Task: which of 12 elemental crystals has a transverse speed of sound of 2.852 km/s, within 0.080 km/s? We calculate the transverse speed of sound with PBEsol in ABINIT, one candidate at a time. Here is the mean nearest-neighbour distance for each candidate, taken from earlier calculations.

| candidate | structure | mean nearest-neighbour distance (Å) |
|---|---|---|
| Rh | fcc | 2.6746 |
| Te | P3_221 | 2.9263 |
| Ta | bcc | 2.8435 |
| Ag | fcc | 2.8666 |
| Se | P3_121 | 2.4421 |
| Si | P6_3/mmc | 2.3467 |
| Mo | bcc | 2.7123 |
| W | bcc | 2.7336 |
| Au | fcc | 2.8843 |
| Al | hcp | 2.8228 |
| Ca | fcc | 3.8573 |
| Pd | fcc | 2.7398 |

Among elemental crystals, the transverse speed of sound is mostly lower where the mean nearest-neighbour distance is larger. This is known from earlier results. We choose candidates with it in mind.

1. The search begins with Ag, which gives 1.801 km/s.
2. The result is too low. Next comes a crystal with a smaller mean nearest-neighbour distance. We take Si (2.3467 Å) and get 5.106 km/s.
3. The linear estimate for the mean nearest-neighbour distance is about 2.7013 Å. No crystal left matches it exactly. Mo comes closest with 2.7123 Å and gives 3.530 km/s.
4. This is too high. So we pick a crystal with a larger mean nearest-neighbour distance: Ta, with 2.8435 Å. It gives 2.024 km/s.
5. We draw a straight line through the last two results. It points to a mean nearest-neighbour distance of about 2.7714 Å. The closest remaining crystal is Pd (2.7398 Å). Its result is 2.107 km/s.
6. Too low. We move to a smaller mean nearest-neighbour distance and choose W, whose mean nearest-neighbour distance is 2.7336 Å. The result is 2.852 km/s.

This is the crystal we were looking for.